Finding the biaxial strain in the (0001) plane at which MoN (WC type) reaches a target Fermi velocity

The Fermi velocity of MoN (WC type) should come to 6.452 ×10⁵ m/s, within 0.040 ×10⁵ m/s. Calculations in Elk with WC show at which biaxial strain in the (0001) plane this happens. The geometries are those relaxed beforehand with PBEsol. Runs are possible only at -3, -1.5, 0, +1.5 and +3 %.

The first try uses 0 % and yields 6.366 ×10⁵ m/s. The value is too low. To learn which way it moves, we run at +1.5 % as well and obtain 6.196 ×10⁵ m/s. The change goes the wrong way. On the other side, at -1.5 %, the value is 6.586 ×10⁵ m/s. -1.5 % and 0 % sit next to each other in the list of settings. Their results enclose 6.452 ×10⁵ m/s, but each misses it by more than the tolerance. The search stops here with 0 % as the closest, at 6.366 ×10⁵ m/s. A straight line between the two points crosses the target near -0.6 %.